This entry seeks a crystal with a transverse speed of sound of 3.27 km/s, within 0.05 km/s, among 12 crystals of space group C2/m. Each candidate is calculated in turn with MEAM, using LAMMPS. The volume per atom of each candidate is known from earlier calculations and is listed below.

```
candidate  volume per atom (Å³)
Ni5Pd                    11.697
Co3Ni2                   11.037
Cu5Pt                    12.459
Ni5Pd2                   12.225
Fe5Ni                    11.698
Fe2Co2Ni                 11.452
CoNi4                    10.968
Ni4Pd                    11.831
MnFeNi2                  11.560
Fe2Co4Ni                 11.329
FeCo2Ni2                 11.219
Cu6Pt                    12.360
```

In earlier results for crystals of space group C2/m, those with a larger volume per atom have mostly shown a lower transverse speed of sound. The search makes use of this. The search begins with Ni5Pd, which gives 2.91 km/s. With the result below the target, FeCo2Ni2 follows, having a volume per atom of 11.219 Å³, which is smaller. Its result is 3.05 km/s. The result falls short of the target. The next candidate is therefore CoNi4, whose volume per atom is smaller at 10.968 Å³, and it yields 3.23 km/s. This crystal meets the target within the tolerance and is the one sought, found after three runs.